The target is an effective hole mass of 1.06 mₑ, within 0.10 mₑ. The candidates are 14 crystals that contain phosphorus. They are calculated one after the other with PBE+D4 in CP2K.

Earlier calculations give the band gap for each candidate. The values are listed below.

| candidate | structure | band gap (eV) |
|---|---|---|
| AlGa2Sb2P | I-4m2 | 0.483 |
| InP | wurtzite | 0.607 |
| CuPH2O2 | C2/m | 1.016 |
| Al4As2PN | I-4 | 0.933 |
| GaP | R-3m | 0.830 |
| Al6Sb2As3P | Cm | 1.210 |
| NaSrIn3P4 | P-43m | 0.336 |
| AlGa2As2P | I-4m2 | 1.290 |
| Li3PSe2S2 | Fmm2 | 2.192 |
| Al4SbAs2P | Pmm2 | 0.711 |
| NaCaIn3P4 | P-43m | 0.591 |
| LuPO4 | P6_222 | 5.474 |
| Al3AsP2 | I-4m2 | 1.531 |
| Al5In2Sb5P2 | Cm | 0.411 |

Earlier results for crystals that contain phosphorus show that a larger band gap mostly goes with a larger effective hole mass. This guides the choice among these candidates.

For the first candidate, CuPH2O2, the effective hole mass is 3.83 mₑ. Above target. We move to a smaller band gap and calculate Al5In2Sb5P2, at 0.411 eV. This gives 0.27 mₑ. By a linear estimate, the target corresponds to a band gap of about 0.545 eV. Among those left, NaCaIn3P4 (0.591 eV) is closest. The calculation gives 0.22 mₑ. The result for NaCaIn3P4 moved away from the target, against the rule of thumb. So the band gap is not all that counts. The search continues. Since the result is too low, the next choice is GaP, with a larger band gap of 0.830 eV. The calculation gives 0.22 mₑ. Since the result is too low, the next choice is Al4As2PN, with a larger band gap of 0.933 eV. The calculation gives 1.05 mₑ. Al4As2PN meets the target with 1.05 mₑ. That took five runs.